## Finding among crystals that contain indium a crystal with a target mean nearest-neighbour distance

We searched among 12 crystals that contain indium for one with a mean nearest-neighbour distance of 2.3528 Å, within 0.0300 Å, calculating the mean nearest-neighbour distance of one candidate at a time with WC in SIESTA. The known mean atomic mass of each candidate is given below.

| candidate | structure | mean atomic mass (u) |
|---|---|---|
| AlGa3In2N6 | P31m | 45.8 |
| YScAlInN4 | P2/m | 41.5 |
| BaInBi | P6_3/mmc | 153.7 |
| Al2GaInTe3Se | Immm | 87.5 |
| Sc3InN4 | Pm-3m | 38.2 |
| CuInS2 | I-42d | 60.6 |
| In5Sb2As3 | Imm2 | 104.2 |
| Na2InCl3 | P-3m1 | 44.5 |
| AlGa2InAs2N2 | P3m1 | 57.4 |
| InAg4Bi | R3 | 125.9 |
| Lu2Zn3In3 | Pmm2 | 111.3 |
| GaIn3P4 | Pmm2 | 67.3 |

Among crystals that contain indium, earlier results showed that the mean nearest-neighbour distance was mostly larger where the mean atomic mass was higher. The search followed this trend.

A first run was made for InAg4Bi, giving 2.9086 Å.

The last value exceeded the target, so CuInS2, with its lower mean atomic mass of 60.6 u, was calculated next, giving 2.3485 Å.

This crystal met the target within the tolerance, and the search ended after two runs.